Finding the share of Zn replaced by Be that gives Mg3Zn3Cd2S8 (Cmm2) a target band gap

Task: find the share of Zn replaced by Be at which the band gap of Mg3Zn3Cd2S8 (Cmm2) reaches 3.9 eV, within 0.1 eV. Each run calculates the band gap with HSE06@PBE in GPAW 26.7.0. Structure relaxation was done separately, with r2SCAN. Runs are possible only at 0, 33.3, 66.7 and 100 %.

The search starts at 33.3 % with a result of 3.4 eV.

This is too low, and one run does not show which way to go, so a second run is made at 100 %. It gives 3.9 eV. That is close enough to 3.9 eV, and no further runs are made.